Search for a prescribed electron affinity among single layers

Using PySCF 2.15.1 with PBE, we screen 10 single layers one by one for an electron affinity of 3.898 eV within 0.070 eV. Before these calculations, each structure was relaxed with PBEsol. Earlier calculations give the band gap of each candidate:

```
candidate  band gap (eV)
Bi4Te3S3             0.5
W3MoS8               1.9
CrBr3                1.7
In3Te2S              1.8
PbO                  2.9
MnBiSbTe4            0.5
WS2                  2.0
WTe2                 1.2
CdBiSbTe4            0.6
Ti2SeS3              0.4
```

Among single layers, a larger band gap has mostly gone with a smaller electron affinity in earlier results, and this guides the search.

We start with Ti2SeS3, whose electron affinity comes out as 5.827 eV.

This is too high, so a crystal with a larger band gap follows: WS2 (2.0 eV), giving 3.572 eV.

The linear estimate is a band gap of about 1.8 eV. In3Te2S, whose band gap is 1.8 eV, comes nearest and gives 3.844 eV.

This crystal is the one sought, and the search ends.